Search among crystals of space group P-3m1 for a target minimum direct gap

Target: a minimum direct gap of 3.797 eV, within 0.100 eV. Candidates: 8 crystals of space group P-3m1. Method: LDA in Quantum ESPRESSO 7.5, one candidate per run. Structures were taken from a prior relaxation with r2SCAN.

The table below gives the mean atomic mass for each candidate.

```
candidate   mean atomic mass (u)
NaIrS2                      69.8
LiIrS2                      65.8
HfSiO4                      45.1
BaSr2Ti3O9                  40.0
MgCdSe2                     73.7
BaSr2Zr3O9                  48.7
KIrS2                       73.9
Y2O3                        45.2
```

For crystals of space group P-3m1, earlier results indicate that a higher mean atomic mass mostly goes with a smaller minimum direct gap. The next candidate is chosen on this basis.

The search starts with KIrS2, which gives 1.216 eV. The result falls short of the target. The next candidate has a lower mean atomic mass: BaSr2Zr3O9 (48.7 u), which gives 3.408 eV. A straight line through the last two results puts the target at a mean atomic mass of about 44.2 u. Of the remaining candidates, HfSiO4 comes nearest (45.1 u), and it gives 3.794 eV. The result matches the target, which identifies this crystal as the one sought and ends the search.